The task was to set the strain along [100] under uniaxial stress so that Na2TaBiO6 (P4/mmm) had a transverse strain of -0.159 %, within 0.020 %. Calculations with PBEsol in SIESTA answered it. We could run the calculations at -2, -1, +1 and +2 % and at no other settings.

First we tried -2 %. That gave 0.159 %.
So far the result was too high. It is known that a crystal that is stretched in one direction usually shrinks across it. That pointed to -1 % as the next setting. The run gave 0.072 %.
Fitting a straight line to the last two points gave about +1.7 %. At +2 %, the nearest available setting, the value was -0.151 %.
The result was close enough to the target of -0.159 %. The search ended after three runs.